**Which strain along [110] under uniaxial stress gives YInN2 (P4/mmm) the wanted density**

Runs with PBE in VASP determine at which strain along [110] under uniaxial stress the density of YInN2 (P4/mmm) equals 6.824 g/cm³, within 0.007 g/cm³. We can run calculations only at -2, -1, 0, +1 and +2 %.

We start at 0 % and obtain 6.853 g/cm³.

The current result is too high, and stretching a crystal usually lowers its density. The next run therefore uses +1 % and yields 6.820 g/cm³. With the result inside the tolerance around the target of 6.824 g/cm³, the search finishes after two runs.